Selecting from crystals that contain ruthenium by density of states near the Fermi level

Among 8 crystals that contain ruthenium, one with a density of states near the Fermi level of 0.348 states/eV per atom, within 0.040 states/eV per atom, is sought. The density of states near the Fermi level is obtained with PBE in GPAW, one candidate per run. Geometries come from a prior relaxation with PBEsol. For each candidate, the mean atomic mass is available in advance:

```
candidate	structure	mean atomic mass (u)
Co2IrRu	P4/mmm	103
La2AlRuO6	P4/mmm	50
PdRuSi	P-62m	79
Sr2RuSnO6	P4/mmm	49
Co3Ni3Ru2	P4mm	69
Co2NiRu	P3m1	69
RuGe2	fluorite	82
CoIrRu	I4mm	117
```

Among crystals that contain ruthenium, a higher mean atomic mass has mostly gone with a higher density of states near the Fermi level in earlier results. The choice of candidates follows this trend. The first calculation, for CoIrRu, yields a density of states near the Fermi level of 1.239 states/eV per atom. The result is too high, so the next candidate has a lower mean atomic mass: Co3Ni3Ru2, at 69 u. It gives 1.538 states/eV per atom. Against the trend, Co3Ni3Ru2 moves the result away from the target. The search continues, with mean atomic mass treated as a guide rather than a rule. To bring the value down, Sr2RuSnO6 is calculated next, with a lower mean atomic mass of 49 u. It yields 0.333 states/eV per atom. With this result the target of 0.348 states/eV per atom is met, and the search stops after three runs.